## Lattice parameter a of GaAlN2 (P3m1) as a function of share of Al replaced by In

For GaAlN2 (P3m1), the lattice parameter a is to be brought to 3.35 Å within 0.01 Å by choosing the share of Al replaced by In. Runs use SevenNet-0+D3(BJ) in SevenNet 0.13.0. The choice is restricted to 0, 33.3, 66.7 and 100 %.

At 100 %, the first calculation gives 3.37 Å. Since the first run sat at the edge of the available settings and its value was too high, the remaining settings all lie on one side. Of these, 33.3 % is tried next and gives 3.23 Å. The target lies between the results at 33.3 % and 100 %, so the next run is at 66.7 %. It gives 3.31 Å. No available setting reaches 3.35 Å within the tolerance. The target sits between the neighbouring settings 66.7 % and 100 %, and a straight line between their results meets it at about 89 %. The nearer of the two is 100 %, which gives 3.37 Å.